At which biaxial strain in the (001) plane does the density of LaRh2As2 (P4/nmm) reach 8.558 g/cm³, within 0.010 g/cm³? Calculations with PBE in Quantum ESPRESSO 7.5 answer this. A run can be set up at -1.5, -0.75, 0, +0.75 and +1.5 %, but not at any other setting.

The search starts at 0 %. The result is 8.668 g/cm³. So far the result is too high. It is known that stretching a crystal usually lowers its density. This points to +0.75 % as the next setting, which gives 8.611 g/cm³.

A linear estimate from the last two runs points to about +1.45 %. The closest setting on offer is +1.5 %. It gives 8.557 g/cm³. That meets the target within the tolerance, so the search finishes with three runs.

For reference, the runs described so far are listed below in their original order.

| strain (%) | density (g/cm³) |
|---|---|
| 0 | 8.668 |
| 0.75 | 8.611 |
| 1.5 | 8.557 |